# Search over share of K replaced by Sr for a set lattice parameter b of KSb2 (C2/m)

Search for the share of K replaced by Sr that brings the lattice parameter b of KSb2 (C2/m) to 4.1927 Å, within 0.0050 Å, using r2SCAN calculations in VASP 6.6.1. The available settings are 0, 8.33, 16.67 and 25 %. No runs are possible between or beyond them.

First run at 16.67 %: 4.2295 Å. Too high so far, and one run does not show which way to move. Second run at 25 %: 4.2650 Å. From a linear estimate the target lies at about 8.0 %. The run at 8.33 %, as near as is available, gives 4.2017 Å. Still short of the target after the last step, so further in the same direction, to 0 %. Result: 4.1770 Å. The target of 4.1927 Å lies between the results of the neighbouring settings 0 % and 8.33 %. Both fall outside tolerance, so the search stops here. 8.33 % is the nearer, at 4.2017 Å. A straight line between them meets the target at roughly 5.3 %.

The runs, tabulated in the order they were performed:

```
share replaced (%)   b (Å)
16.67               4.2295
25                  4.2650
8.33                4.2017
0                   4.1770
```